**Setting the transverse strain of BaSrO2 (P-6m2) through the strain along [11-20] under uniaxial stress**

For BaSrO2 (P-6m2), the strain along [11-20] under uniaxial stress is sought at which the transverse strain equals −0.44 % within a tolerance of 0.06 %. The calculations use PBEsol in VASP. At settings other than -2, -1, +1 and +2 %, no runs could be done.

The calculation at +2 % serves as a starting point and gives −0.58 %.
The current result is too low, and a crystal that is stretched in one direction usually shrinks across it. This fixes the side on which the next setting is chosen. At −1 % the calculation gives 0.29 %.
As the target is enclosed by the runs at −1 % and +2 %, the next setting is +1 %, between them. It gives −0.29 %.
Between the adjacent settings +1 % and +2 % the result passes the target of −0.44 % without either value lying within the tolerance. The nearest result is that of +2 %, −0.58 %. Interpolating linearly, the target would be reached at about +1.5 %.